Which of 14 aluminium vacancies has a defect formation energy of 8.32 eV, within 0.30 eV? To find out, I calculated the defect formation energy of the candidates one at a time with PBEsol in VASP 6.6.1.

As a starting point, here are the outward shifts of the neighbours of the candidates from earlier calculations.

```
candidate   crystal structure                                                defect  mean outward shift of neighbours (Å)
Al2SbP                    R3m   Al vacancy (next to 3 P and 1 Sb), cell of 27 atoms                                  −0.1
Al5GaN6                  P3m1            Al vacancy (site 1 of 5), cell of 47 atoms                                   0.2
Al4CoNiRh2             P4/mmm                          Al vacancy, cell of 31 atoms                                   0.0
Sc2AlInN4                P3m1                          Al vacancy, cell of 31 atoms                                   0.3
AlGaInN3                 P3m1            Al vacancy (site 2 of 2), cell of 35 atoms                                   0.4
Al2In2AsP3                 Pm   Al vacancy (next to 1 As and 3 P), cell of 31 atoms                                  −0.6
La3Al3N2O6                 Cm            Al vacancy (3-fold site), cell of 27 atoms                                   0.1
TiTaAl6                P4/mmm  Al vacancy (next to 8 Al and 4 Ta), cell of 31 atoms                                   0.0
Al4GaP5                  Imm2            Al vacancy (site 1 of 2), cell of 29 atoms                                  −0.1
AlIr                CsCl type                          Al vacancy, cell of 31 atoms                                   0.0
Sc3AlN4                  R-3m                          Al vacancy, cell of 31 atoms                                   0.1
AlRe2                  I4/mmm                          Al vacancy, cell of 26 atoms                                   0.0
Al7Co                   P-6m2            Al vacancy (site 1 of 4), cell of 31 atoms                                  −0.1
Al                        hcp                          Al vacancy, cell of 47 atoms                                   0.0
```

In earlier results for aluminium vacancies, the outward shifts of the neighbours and defect formation energies mostly rise together, a larger outward shift of the neighbours going with a higher defect formation energy. I used this when choosing among the candidates.

The search began with the Al vacancy in AlIr, which gave 2.12 eV.

As the value was too low, I moved to the Al vacancy in AlGaInN3, whose outward shift of the neighbours of 0.4 Å is larger. It gave 8.81 eV.

The last two results, taken on a straight line, point to an outward shift of the neighbours of about 0.4 Å. With 0.3 Å, the Al vacancy in Sc2AlInN4 comes nearest of the remaining candidates, and its result was 8.17 eV.

This crystal is therefore the one sought, found after three runs.